### Finding the biaxial strain in the (001) plane that gives Ti2Cd (I4/mmm) a chosen basal-plane product of resistivity and mean free path

This section looks for the biaxial strain in the (001) plane at which Ti2Cd (I4/mmm) has a basal-plane product of resistivity and mean free path of 14.58 ×10⁻¹⁶ Ω m². A deviation of 0.07 ×10⁻¹⁶ Ω m² is allowed. The calculations use PBEsol in the unnamed code. Results can be computed for -0.8, 0, +0.8 and +1.6 %, but not for any other setting.

At 0 %, the first run gives 13.85 ×10⁻¹⁶ Ω m².

This value is too low. One run does not show which way to go. So a second run is made at +0.8 %. It gives 14.57 ×10⁻¹⁶ Ω m². The target of 14.58 ×10⁻¹⁶ Ω m² is met within the tolerance. The search took two runs.